There are 9 crystals that contain magnesium to choose from, and the target is a minimum direct gap of 1.42 eV, within 0.04 eV. Each candidate gets its own rev-vdW-DF2 calculation in CP2K.

For every candidate, the formation energy is known from previous calculations:

```
candidate         formation energy (eV/atom)
Mg3HgSe4 (P-43m)                       -0.93
Mg2SbN3 (Cmc2_1)                       -0.40
Mg3ZnSe4 (R-3m)                        -1.01
Mg2Zn3SeS4 (R3m)                       -1.09
MgHgTe2 (P3m1)                         -0.45
Mg3PbSe4 (P-43m)                       -0.94
Mg3ZnS4 (R-3m)                         -1.32
Mg2SiSnAs4 (I-4)                       -0.27
Mg3CdSe4 (P-43m)                       -1.05
```

Among crystals that contain magnesium, a higher formation energy has mostly gone together with a smaller minimum direct gap in earlier results, and that pattern guides the search.

The first candidate is Mg3ZnS4, and its minimum direct gap comes out as 1.90 eV. Above the target, then. Next in line is Mg3ZnSe4, chosen for its higher formation energy of -1.01 eV/atom, and it gives 1.01 eV. A straight line through the last two results puts the target at a formation energy of about -1.15 eV/atom. Of the candidates left, Mg2Zn3SeS4 comes nearest (-1.09 eV/atom), and it gives 1.44 eV. The search stops at Mg2Zn3SeS4, whose value of 1.44 eV meets the target.